The aim is to find the biaxial strain in the (11-20) plane at which the strain normal to the plane of GeSn2Te3 (P-3m1) reaches −1.4 %, within 0.2 %. Calculations with PBEsol in VASP 6.6.1 are used to answer this. The choice is limited to -2, -1, +1 and +2 %, because runs were possible only at these settings.

At +1 %, the first calculation gives −0.7 %.

Up to this point the value was too high. It is known that a crystal that is stretched in a plane usually gets thinner across it, so the search moved to +2 % and obtained −1.3 %.

This meets the target within the tolerance, which ended the search.